Value of the pressure for a chosen lattice parameter a in LuPO4 (I4_1/amd)

For LuPO4 (I4_1/amd), the pressure is sought at which the lattice parameter a comes to 6.6500 Å within 0.0100 Å. The runs use PET-OMAD-S in UPET 0.3.1. Calculations are available only at the following settings: 0, 5, 10 and 15 GPa.

A first run is made at 0 GPa. It gives 6.8515 Å. Because pressure usually shortens the lattice parameters and the value so far is too high, 5 GPa is the setting to try next. It gives 6.7075 Å.

The last step went the right way but not far enough, so the next run is at 15 GPa. It gives 6.6068 Å. Drawing a straight line through the last two results puts the target near 10.7 GPa. At 10 GPa, the nearest setting, the value is 6.6569 Å. This is within the tolerance, which ends the search after four runs.